**Identifying a crystal with a prescribed minimum direct gap among sheets that contain gallium**

The aim is to identify which of 11 sheets that contain gallium has a minimum direct gap of 0.54 eV, to within 0.08 eV. The minimum direct gap is calculated with PBEsol in the unnamed plane-wave code, one candidate at a time.

The mean nearest-neighbour distance of each candidate is known from earlier calculations and is listed in the following table.

```
candidate      mean nearest-neighbour distance (Å)
ZnGa2O4                                      1.864
Li3ScGa2S6                                   2.341
Ga5SbSe9                                     2.477
Ga2In2Te5Se                                  2.650
Ga4TeSe2S                                    2.437
GaInTe2                                      2.677
GaSb3Te5Se                                   2.822
ZnGa2Se4                                     2.410
Ga6Se5S                                      2.419
Ga2Sb4Te9                                    2.849
Ga3In3Te3Se2S                                2.578
```

Earlier results for sheets that contain gallium show that those with a larger mean nearest-neighbour distance mostly have a smaller minimum direct gap. This tendency guides the choice of candidates here.

As the first candidate, GaInTe2 is calculated, yielding a minimum direct gap of 1.36 eV. To lower the result, a candidate with a larger mean nearest-neighbour distance is selected, namely Ga2Sb4Te9 (2.849 Å). It yields 0.28 eV. A linear estimate from the last two results puts the target near a mean nearest-neighbour distance of 2.808 Å. The closest remaining candidate is GaSb3Te5Se (2.822 Å), which yields 0.57 eV. With this result, the crystal sought has been found, the target of 0.54 eV having been met after three runs.